At which biaxial strain in the (001) plane does the maximum zone-centre phonon frequency without LO shift of Na4AsBr (I4/mmm) reach 219.91 cm⁻¹, within 0.90 cm⁻¹? Calculations with PET-OMAD-S in UPET answer this. We can run the calculation at -3, -2, -1 and 0 % only.

Start at -2 %. The result is 213.32 cm⁻¹. The value is below the target. The direction is not yet known. A second run at -3 % gives 219.38 cm⁻¹. The result is close enough to 219.91 cm⁻¹. The search ends after two runs.